## Searching crystals that contain gallium for one with a wanted effective electron mass

The question was which of 13 crystals that contain gallium comes to an effective electron mass of 1.742 mₑ, within 0.050 mₑ. I calculated the effective electron mass one candidate at a time with r2SCAN in VASP. The geometries come from an earlier relaxation with PBE, not from these calculations. For each candidate, the minimum direct gap is known from earlier calculations. Here they are:

| candidate | minimum direct gap (eV) |
|---|---|
| Al2Ga5As5P2 (R3m) | 1.09 |
| Ga2InBiO6 (R3) | 2.85 |
| La2ScGaO6 (P4/mmm) | 3.36 |
| YAl2Ga3N6 (Cm) | 2.61 |
| Sc2GaInO6 (R3) | 3.86 |
| ScGaN2 (Cm) | 3.22 |
| GaInP2 (P3m1) | 0.96 |
| Al6GaSb7 (R3m) | 0.93 |
| Sr3GaPO7 (P6_3mc) | 3.44 |
| InGaZnO4 (R3m) | 1.56 |
| Lu3GaO6 (Cm) | 3.54 |
| Sc3GaO6 (R3) | 4.90 |
| GaBi3O6 (R3) | 2.72 |

In earlier results for crystals that contain gallium, the ones with a larger minimum direct gap mostly have a larger effective electron mass too, so I picked candidates with that in mind.

To begin with I took InGaZnO4, which gave 0.209 mₑ. That is too low, so next I took a crystal with a larger minimum direct gap: Sc3GaO6, whose minimum direct gap is 4.90 eV. It gave 1.742 mₑ. That makes this crystal the one being looked for, and the search stops here.